We want the share of Se replaced by S at which MgSe (rock salt) has a density of 3.539 g/cm³, within 0.080 g/cm³. The calculations for this are done with MACE-MPA-0+D3(BJ) in MACE. The available settings are 0, 25, 50 and 100 %, and runs can only be done at these values.

We start at 0 % and get 4.312 g/cm³. Here is what we know so far: the first run used the end of the range, and its value is too high. The remaining settings all lie on one side of it. Trying 50 % next, we get 3.586 g/cm³. Good, that lies within the tolerance of the target value. The search ends here.